## Biaxial strain in the (001) plane required for a target density in In2Ag (I4/mcm)

The target is a density of 8.21 g/cm³ for In2Ag (I4/mcm), within 0.01 g/cm³, and the setting to be found is the biaxial strain in the (001) plane. All runs use PET-MAD-S 1.6 in UPET. The available settings are limited to -1, -0.5, 0, +0.5 and +1 %, and no runs are possible between or beyond them.

At -1 %, the first calculation gives 8.38 g/cm³. The value so far is too high. Since stretching a crystal usually lowers its density, the next run moves to 0 %, which gives 8.30 g/cm³. Drawing a straight line through the last two results gives about +1.12 % for the target. The closest setting that can be run is +1 %. It gives 8.21 g/cm³. This is within the tolerance, so the search ends here after three runs.